The aim is to find the biaxial strain in the (111) plane at which AlNi (CsCl type) has a Fermi velocity of 6.82 ×10⁵ m/s, within 0.01 ×10⁵ m/s. Each run is a PBE calculation in CP2K 2026.2. The search is limited to the settings 0, +1.5, +3 and +4.5 %, since runs are possible there and nowhere else.

The first run, at 0 %, gives 7.12 ×10⁵ m/s. The result of the first run, taken at an end of the available settings, is too high. This leaves the settings on one side only. With +1.5 %, the calculation gives 7.01 ×10⁵ m/s.

A straight line through the last two points crosses the target at about +4.1 %. Of the available settings, +4.5 % is nearest. It gives 6.82 ×10⁵ m/s. That lies within the tolerance around the target of 6.82 ×10⁵ m/s. The search stops here.